This record covers a search among 8 films that contain indium for an ionisation energy of 6.06 eV within 0.06 eV. The ionisation energy of each candidate was calculated individually, using HSE06 in the unnamed code. Before these calculations, all structures were relaxed with PBEsol. Earlier calculations had given the following values of band gap for the candidates.

| candidate | crystal structure | film | band gap (eV) |
|---|---|---|---|
| ScIn2Cu3O6(010) | C2/m | 4.9 Å | 1.710 |
| Al3In2P5(100) | Imm2 | 8.0 Å | 2.177 |
| ScInN2(010) | – | 8 Å, Sc at the surface | 0.622 |
| Sc2GaInN4(010) | P2_1/m | 7.9 Å | 1.623 |
| AlGaInSb3(100) | Imm2 | 11.1 Å | 1.068 |
| Li2ScInO4(100) | I-4m2 | 8.5 Å | 3.971 |
| AlInSbAs(11-20) | P3m1 | 13.0 Å | 1.442 |
| In2PN(110) | Pmc2_1 | 16.6 Å | 1.035 |

The choice was guided by earlier results for films that contain indium, among which a larger band gap mostly went with a higher ionisation energy.

1. Run one was done for In2PN(110) and gave 5.63 eV.
2. With the result too low, the search moved to a larger band gap: ScIn2Cu3O6(010) (1.710 eV), which gave 4.98 eV.
3. Against expectation from the band gap, the result for ScIn2Cu3O6(010) moved away from the target. The search was continued. Since the value fell short of the target, Li2ScInO4(100) was chosen for its larger band gap of 3.971 eV. The result was 6.09 eV.

The requirement was met, and no further crystals were examined.